The aim here is to find the thickness of a film with (111) faces that gives CdF2 (fluorite) a minimum direct gap of 3.201 eV, within 0.005 eV. All runs use PBEsol, in GPAW 26.7.0. The crystal structures had been relaxed with PBE before these calculations. The calculations cover only the settings 9.5, 12.7, 15.8 and 19 Å.

The first setting is 9.5 Å. It gives 3.252 eV. Too high a result at the end of the range leaves only one direction open. The first run gave such a result. The next run therefore uses 12.7 Å. It yields 3.202 eV. With this, the target is reached. Two runs were needed in total.